Selecting among crystals of space group P-6 by maximum zone-centre phonon frequency without LO shift

Calculations with SevenNet at the SevenNet-0 level are applied to 11 crystals of space group P-6, one at a time, to find a crystal whose maximum zone-centre phonon frequency without LO shift is 407 cm⁻¹ within 10 cm⁻¹. The table below lists the bulk modulus of each candidate, taken from earlier calculations.

```json
[
  {"candidate": "MgCdPt4", "bulk modulus (GPa)": 156.74},
  {"candidate": "Zr3Co3SiGe2", "bulk modulus (GPa)": 154.64},
  {"candidate": "Ti3V3Si2Ge", "bulk modulus (GPa)": 160.95},
  {"candidate": "Ti3Ir3Si2Ge", "bulk modulus (GPa)": 198.70},
  {"candidate": "TaNbN2", "bulk modulus (GPa)": 285.15},
  {"candidate": "Hf3Co3SiGe2", "bulk modulus (GPa)": 163.92},
  {"candidate": "Ta3Co3SiGe2", "bulk modulus (GPa)": 184.15},
  {"candidate": "ZrTaVN3", "bulk modulus (GPa)": 239.81},
  {"candidate": "Co3W3Si2Ge", "bulk modulus (GPa)": 251.04},
  {"candidate": "Ti3Co3SiGe2", "bulk modulus (GPa)": 170.07},
  {"candidate": "Ta5NbN6", "bulk modulus (GPa)": 299.09}
]
```

The choice of candidates was guided by earlier results for crystals of space group P-6, in which a higher bulk modulus is mostly accompanied by a higher maximum zone-centre phonon frequency without LO shift.

The first candidate is ZrTaVN3, whose maximum zone-centre phonon frequency without LO shift comes out as 579 cm⁻¹. Because the last value is too high, Hf3Co3SiGe2 is chosen next for its lower bulk modulus of 163.92 GPa, yielding 320 cm⁻¹. A straight line through the last two points indicates a bulk modulus of about 189.41 GPa, and Ta3Co3SiGe2, whose bulk modulus of 184.15 GPa is the nearest among the rest, returns 336 cm⁻¹. Too low a result leads next to Ti3Ir3Si2Ge, whose bulk modulus of 198.70 GPa is higher, and the calculation gives 402 cm⁻¹. This crystal is therefore the one that was sought, and the search ended there.